We look for a band gap of 3.22 eV, within 0.10 eV, among 12 crystals that contain barium. Each candidate is calculated separately. The method is PBE, the program GPAW 26.7.0.

For each candidate, earlier calculations provide the formation energy. The following table collects them.

```
candidate,formation energy (eV/atom)
Ba2CdOsO6 (Fm-3m),-1.83
BaPb3Te4 (Pm-3m),-0.71
BaZr2GeO6 (Pmm2),-2.81
BaHfMn2O6 (R3),-2.32
Ba2SrTi4PbO12 (Cm),-2.88
BaZn2Ga2 (P4/nmm),-0.33
Ba3SrMn4O12 (P-3m1),-2.21
BaCoSnSe4 (I-4),-0.69
BaNa2SnO4 (P-6m2),-1.65
BaAl2SnO6 (R32),-2.26
BaCuRuAs2 (I-4m2),-0.49
Ba3Zr2HfO9 (P-3m1),-3.30
```

Earlier results for crystals that contain barium show a pattern. Those with a higher formation energy mostly have a smaller band gap. We use this to choose the next candidate.

The search begins with Ba2CdOsO6, which gives 0.00 eV.

The result is too low. A crystal with a lower formation energy should help. We choose Ba3Zr2HfO9, at −3.30 eV/atom, and get 3.26 eV.

It is within the tolerance, so the search ends with this crystal.